Search among crystals that contain oxygen for a target shear modulus

Starting from 14 crystals that contain oxygen, candidates were calculated one by one with r2SCAN in VASP to find one with a shear modulus of 29.9 GPa, within 4.0 GPa.

The table below lists the formation energy of the candidates, taken from earlier calculations.

| candidate | formation energy (eV/atom) |
|---|---|
| SnO2 (P4_2/mnm) | -1.90 |
| HfO2 (fluorite) | -3.85 |
| Sr2HfGeO6 (Fm-3m) | -3.15 |
| KTaO2 (P6_3/mmc) | -2.31 |
| SrZrO3 (Pnma) | -3.64 |
| LaAlPbO4 (I4mm) | -2.87 |
| RbBrO3 (R3m) | -0.74 |
| ZrO2 (P4_2/nmc) | -3.78 |
| AlBiO3 (R3c) | -2.34 |
| SrCaO2 (P-3m1) | -3.10 |
| Ba3SnO (Pm-3m) | -1.64 |
| SrSiO3 (cubic perovskite) | -3.02 |
| SrPbO3 (cubic perovskite) | -1.84 |
| BaCaHf2O6 (Pmm2) | -3.68 |

Earlier results for crystals that contain oxygen showed that those with a higher formation energy mostly had a lower shear modulus. This guided the choice of candidates.

The first candidate was SrCaO2, with a shear modulus of 68.2 GPa. Being too high, this pointed to a crystal with a higher formation energy. The choice was KTaO2, with -2.31 eV/atom, and it gave 103.8 GPa. KTaO2 did not follow the rule of thumb, and its result lay further from the target. The formation energy was thus not all that counted, and the search went on. Since the value was too high, RbBrO3 was calculated next, as its formation energy of -0.74 eV/atom was higher. The result was 14.8 GPa. The result was below the target, and the next candidate was chosen with a lower formation energy. This was SrPbO3 (-1.84 eV/atom), which gave 67.9 GPa. This was too high, so a crystal with a higher formation energy came next: Ba3SnO, with a formation energy of -1.64 eV/atom. It gave 27.9 GPa. This was the crystal that had been looked for, and the search ended after five runs.